# The biaxial strain in the (001) plane at which SrTiO3 (cubic perovskite) attains a given birefringence

Which biaxial strain in the (001) plane brings the birefringence of SrTiO3 (cubic perovskite) to 0.0165, within 0.0030, was established by successive PBE calculations with VASP. Calculations are available only at -1, 0, +1 and +2 %, so the search is confined to these settings.

The search begins at 0 %, where the value is 0.0000.

The value is too low, but the direction of the required change is not yet known. A calculation at +1 % gives 0.0172.

This is close enough to the target of 0.0165, and the search ended after two runs.

The runs suggest, on interpolation, that exactly 0.0165 is reached at about +0.96 %.